The mean nearest-neighbour distance of crystals that contain silver and the search for a match

The search covers 13 crystals that contain silver. The goal is a mean nearest-neighbour distance of 2.58 Å, within 0.03 Å. One by one, candidates get a PET-MAD-S 1.6 calculation in UPET. The table below gives the mean atomic mass of each candidate, which is known in advance.

```
candidate            structure  mean atomic mass (u)
MgAgF3        cubic perovskite                    38
In4AgAu3I4N4                C2                   108
Al7Ag                     Cmmm                    37
AgTe3                      R3m                   123
Ag3Au                 P6_3/mmc                   130
Al2CuAgTe4                Ama2                    92
RbHfAgTe3               P2_1/m                   126
AlCuAgPd                 F-43m                    76
Mg2GaAgS4                I-42m                    44
Li4AgF5                 I4/mmm                    23
AgAuCl2                   R-3m                    94
Ag6AsPSe8                   Pm                    87
LiMgAgSn                 F-43m                    64
```

For crystals that contain silver, earlier results point one way. When the mean atomic mass is higher, the mean nearest-neighbour distance is mostly larger too. That helps decide which candidate to try.

We start with Ag6AsPSe8. The result is 2.41 Å. Too low. AgAuCl2 has a higher mean atomic mass, namely 94 u, so it comes next. It gives 2.78 Å. Fitting a straight line to the last two results gives a mean atomic mass of about 90 u. So Al2CuAgTe4 is next, at 92 u. Its result is 2.60 Å. The result is within the tolerance of the target value. This crystal is the answer.